Task: find the pressure at which Ba2SrTi3O9 (Cmmm) has a volume per atom of 11.95 Å³, give or take 0.06 Å³. Each run uses rigid-ion Morse in LAMMPS. Only a fixed set of settings is allowed: 0, 5, 10 and 20 GPa.

The first run is at 0 GPa. It gives 12.57 Å³. The current value is too high. It is known that pressure lowers the volume per atom. This points towards 5 GPa, which gives 12.22 Å³. A straight line through the last two runs reaches the target at about 8.9 GPa. The nearest setting available is 10 GPa. It gives 11.92 Å³. This is within the tolerance, so the search ends.